Here the pressure is varied until the calculated density of VPb2BiO6 (P4/mmm) lies within 0.04 g/cm³ of 8.76 g/cm³. All runs use SevenNet-0 in SevenNet. The available settings are 0, 3, 6 and 12 GPa, and runs at any other setting are not possible.

The initial run is made at 6 GPa and returns 9.18 g/cm³. The latest result is too high. The next setting is taken from the side indicated by the fact that pressure raises the density, so the search proceeds to 0 GPa, where the value is 8.77 g/cm³. The result is within the tolerance, so the workflow accepts it and stops the search.